Strain along [001] under uniaxial stress and the mean nearest-neighbour distance of RbGaCuN2 (P-4m2)

The aim was to find the strain along [001] under uniaxial stress that brings the mean nearest-neighbour distance of RbGaCuN2 (P-4m2) to 2.1857 Å, within 0.0005 Å. I calculated it with LDA in Quantum ESPRESSO 7.5. The answer has to come from runs at 0, +1, +2 and +3 %, as I cannot run at any other setting.

A first calculation at 0 % gives 2.1799 Å. So far the value is too low. Since stretching a crystal usually moves its atoms apart, I moved to +1 %, which gives 2.1824 Å. The linear estimate from the last two runs is about +2.3 %. I used +2 %, the nearest setting available, and it gives 2.1855 Å. I accepted this value, since it lies within the tolerance, and made no further runs.